# Searching crystals that contain magnesium for a chosen shear modulus

Using SIESTA with revPBE+D3, the shear modulus is calculated for one candidate at a time, to find which of 9 crystals that contain magnesium has a value of 26 GPa, within 1 GPa.

The table below lists the mean nearest-neighbour distance of each candidate, taken from earlier calculations.

| candidate | structure | mean nearest-neighbour distance (Å) |
|---|---|---|
| MgCl2 | R-3m | 2.54 |
| MgSiN2 | I-42d | 1.85 |
| MgI2 | R-3m | 2.95 |
| MgSiAs2 | I-42d | 2.43 |
| MgHg2Te2Se | P3m1 | 2.70 |
| MgZn2Te2Se | P3m1 | 2.61 |
| MgCd2Te2Se | P3m1 | 2.70 |
| MgBr2 | R-3m | 2.70 |
| MgF2 | Pbcn | 2.00 |

For crystals that contain magnesium, previous calculations suggest that a larger mean nearest-neighbour distance usually goes together with a smaller value of the shear modulus. The search made use of this trend.

For the first candidate, MgZn2Te2Se, the calculated shear modulus is 15 GPa. This is too low, so the next candidate has a smaller mean nearest-neighbour distance: MgSiAs2, with 2.43 Å. It gives 26 GPa. This is within the tolerance of the target, so this crystal is the one that was looked for.